The question is at which pressure the volume per atom of H2C5S2BrN2 (P2_1/c) comes to 13.433 Å³ to within 0.100 Å³. It is answered by calculations with r2SCAN+D3(BJ) in the unnamed code. The available settings are limited to 0, 1, 2, 3 and 4 GPa, and each run uses one of these.

The first run is made at 0 GPa and gives 14.985 Å³. At this stage the result is too high, and pressure lowers the volume per atom. Setting 2 GPa is therefore run next. It gives 13.400 Å³. This is within the tolerance, and the search ends. Exactly 13.433 Å³ would, by interpolation, correspond to about 1.96 GPa.